Matching the volume per atom of MgCdSeS (Pmm2) to a target by changing the strain along [010] under uniaxial stress

The aim is to find the strain along [010] under uniaxial stress at which MgCdSeS (Pmm2) has a volume per atom of 25.337 Å³, to within 0.007 Å³. Calculations use PBEsol in VASP. The choice of setting is limited to -1, -0.5, 0, +0.5 and +1 %.

The search begins at 0 %, which gives 25.369 Å³. So far the value is too high. We know that stretching a crystal usually gives it more volume. The search therefore moves to -0.5 % and obtains 25.334 Å³. This is within the tolerance, so the search ends.